## Which biaxial strain in the (11-20) plane gives SnC (P6_3mc) the density we want?

The task is to find the biaxial strain in the (11-20) plane at which SnC (P6_3mc) has a density of 7.08 g/cm³, within 0.01 g/cm³, using PBEsol calculations in GPAW. Runs are possible at -2.4, -1.6, -0.8 and 0 %, and at no other settings.

A first calculation is made at -1.6 %. It returns 7.00 g/cm³. It is well established that stretching a crystal usually lowers its density. Given that the current value is too low, -2.4 % is the natural next choice, and it yields 7.08 g/cm³. This lands close enough to the target of 7.08 g/cm³, and the search stops there.